**Finding the pressure that gives Al2GaSb2As (Imm2) a desired volume per atom**

The question here is at which pressure the volume per atom of Al2GaSb2As (Imm2) reaches 26.234 Å³, within 0.100 Å³. Calculations with PET-OMat-S in UPET are used to answer it. Calculations are available only at the following settings: 0, 1.5, 3, 4.5 and 6 GPa.

A first calculation at 0 GPa yields 27.930 Å³.

The value so far is too high. Since pressure lowers the volume per atom, the next setting to try is 1.5 GPa, which gives 27.171 Å³.

From a linear estimate based on the last two runs, the target should be reached near 3.4 GPa. The closest setting we can use is 3 GPa, and it yields 26.515 Å³.

The last step went the right way but not far enough, so we go on to 6 GPa, which gives 25.419 Å³.

The target lies between the results at 3 GPa and 6 GPa, so we try 4.5 GPa, which lies between them. It gives 25.935 Å³.

Between 3 GPa and 4.5 GPa the result passes through 26.234 Å³, but no available setting lies close enough to it. The best we can offer is 3 GPa, which gives 26.515 Å³. If the results change linearly between the two settings, the target would be met at about 3.7 GPa.